The task is to find the pressure at which KLuS2 (R-3m) has a maximum zone-centre phonon frequency without LO shift of 284.8 cm⁻¹. A result within 0.5 cm⁻¹ counts. We use PBE in VASP 6.6.1. Our choice is limited to 0, 0.5, 1 and 2 GPa. Any other setting is outside what we can compute.

Run one, at 0.5 GPa, gives 277.0 cm⁻¹. We are too low, and one point says nothing about the slope. Next we run at 1 GPa, and get 279.5 cm⁻¹.

A linear estimate gives about 2.06 GPa. We pick 2 GPa, the closest available setting. The run gives 284.5 cm⁻¹. That meets the tolerance. No further runs are needed.